We want the mean nearest-neighbour distance of Si3GeO8 (P2/m) to be 1.877 Å, within 0.010 Å, and vary the share of Si replaced by Sn to get there. The calculations use r2SCAN in the unnamed plane-wave code. Only the following settings can be run: 0, 33.3, 66.7 and 100 %.

We start at 100 % and obtain 1.985 Å. First run: extreme setting, value too high. Only the settings on one side remain, so 66.7 % comes next. Result: 1.876 Å. That is close enough to the target 1.877 Å, and the search ends after two runs. Exactly 1.877 Å would correspond to about 67.0 %, interpolated between the runs.